YC2 (I4/mmm): adjusting pressure to reach a chosen basal-plane product of resistivity and mean free path

We determine the pressure for which the basal-plane product of resistivity and mean free path of YC2 (I4/mmm) equals 12.15 ×10⁻¹⁶ Ω m² within 0.05 ×10⁻¹⁶ Ω m², and we do so by running r2SCAN calculations in the unnamed code. We can only run the calculations at 0, 3, 6 and 12 GPa.

We start at 6 GPa and obtain 11.94 ×10⁻¹⁶ Ω m². The value lies below the target. Since a single run does not tell us the direction, we try 3 GPa next and obtain 12.17 ×10⁻¹⁶ Ω m². The search stops here, with two runs in total, because this value matches 12.15 ×10⁻¹⁶ Ω m² closely enough. An interpolation between the runs gives about 3.26 GPa as the setting for exactly 12.15 ×10⁻¹⁶ Ω m².